Choosing among crystals of four elements to match a set volume per atom

The question here is which of 15 crystals of four elements has a volume per atom of 17.05 Å³, to within 0.30 Å³. We calculate the volume per atom for one candidate at a time with PBE+U in VASP. The following table lists the candidates together with their mean atomic mass, known beforehand.

```
candidate     structure  mean atomic mass (u)
CoAg10Pb3O12         C2                    75
Sr3CoRhO6          C2/c                    47
NaNbCrO5           C2/c                    31
Rb2NiGe2O6       C222_1                    43
Sr5CrFe2O10        Fmm2                    42
VPdPb3O6           R-3c                    80
KFeRuF6            Imma                    34
Rb2Co2Sb2O7        C2/m                    50
KNaMnO3            Cmcm                    28
GdMnCu4Pb          Pnma                    96
K2Mn3PdO6          R-3m                    37
Li3Mn2Ni5O12         C2                    28
MnSbPO5            C2/m                    36
Gd2Mg9Zn8Os4      I-42m                    79
CdFeCuF6          P-31c                    38
```

Among crystals of four elements, a higher mean atomic mass has mostly gone with a larger volume per atom in earlier results. We use this to choose the next candidate.

Starting with MnSbPO5, the result is 12.63 Å³. Too low, then, so we look for a higher mean atomic mass and pick CoAg10Pb3O12 (75 u). The result is 14.99 Å³. This is below the target, so we move to a crystal with a higher mean atomic mass, namely GdMnCu4Pb (96 u), which gives 16.94 Å³. The result meets the target of 17.05 Å³, so this is the crystal we wanted.